Searching crystals that contain silicon for a target band gap

Among 10 crystals that contain silicon, you look for a band gap of 4.09 eV, with a tolerance of 0.20 eV. The calculations run one by one in GPAW with PBEsol. A separate r2SCAN relaxation fixed the crystal structures before this step.

The table below lists the mean atomic mass of every candidate, which is already known.

| candidate | structure | mean atomic mass (u) |
|---|---|---|
| Mg2SiO4 | Pnma | 20 |
| CaCu2SiSeS3 | Cm | 46 |
| Si5Sn3 | Cm | 62 |
| Si2GeSnO8 | P3m1 | 31 |
| Si4Se7S | C2 | 58 |
| HfSi2SnO8 | Imm2 | 40 |
| TiSi2O6 | C2 | 22 |
| Si3P4 | P-43m | 30 |
| ZrTi2VSi4 | Pmmm | 44 |
| Mg3Ti2ZnSi2O12 | P1 | 24 |

We pick candidates with a simple rule that holds for crystals that contain silicon: a higher mean atomic mass usually comes with a smaller band gap.

First you compute ZrTi2VSi4 and get 0.00 eV. Too low, so you choose Mg2SiO4, whose mean atomic mass is lower at 20 u. The calculation gives 4.75 eV. Too high, so you choose Mg3Ti2ZnSi2O12, whose mean atomic mass is higher at 24 u. The calculation gives 3.36 eV. From a linear estimate, the target sits at a mean atomic mass of about 22 u. TiSi2O6, with 22 u, is the nearest candidate left and gives 4.14 eV. The value is close enough to 4.09 eV, so this crystal is the answer.